**Finding the biaxial strain in the (001) plane that gives Li2CN2 (I4/mmm) a chosen volume per atom**

For Li2CN2 (I4/mmm), we search for the biaxial strain in the (001) plane that brings the volume per atom to 11.617 Å³, allowing a deviation of 0.050 Å³. All runs use PBEsol in ABINIT. Only the following settings are available for runs: -3, -1.5, 0, +1.5 and +3 %.

Starting at +1.5 %, we find 11.876 Å³.

The value so far is too high. Since stretching a crystal usually gives it more volume, the next setting should be 0 %. The run at 0 % gives 11.638 Å³. Since this is within the tolerance, the search is finished after two runs.